A crystal with a chosen Young's modulus from among crystals of three elements

This section follows a search among 12 crystals of three elements for a Young's modulus of 65 GPa, within 7 GPa, in which the candidates are calculated one at a time with PET-MAD-S 1.6 in UPET.

As a starting point, the following table lists the volume per atom for each candidate, as known from earlier calculations.

```
candidate	structure	volume per atom (Å³)
Sn4Se5S3	Cm	25.72
Ga5Sb3P2	Imm2	25.08
Al4AsP3	Pmm2	21.09
Hf3W3Sb2	R32	18.55
Ru4SiPb3	R3	17.76
Hf4WC5	Immm	11.92
Cu2PtO4	I4_1/a	10.72
Na3ICl2	P-3m1	25.49
Ta2GeC	R-3m	14.24
CsZnBi	P4/nmm	35.85
NaMgAs	P4/nmm	22.73
Ga3SbAs2	P3m1	24.82
```

Earlier results for crystals of three elements show that those with a larger volume per atom mostly have a lower Young's modulus. This guides the choice among the candidates.

The first candidate is Na3ICl2, whose Young's modulus comes out as 36 GPa. The value is below the target, and the next candidate is therefore NaMgAs, whose volume per atom of 22.73 Å³ is smaller. Its result is 60 GPa. With this value inside the tolerance, the crystal in question has been found.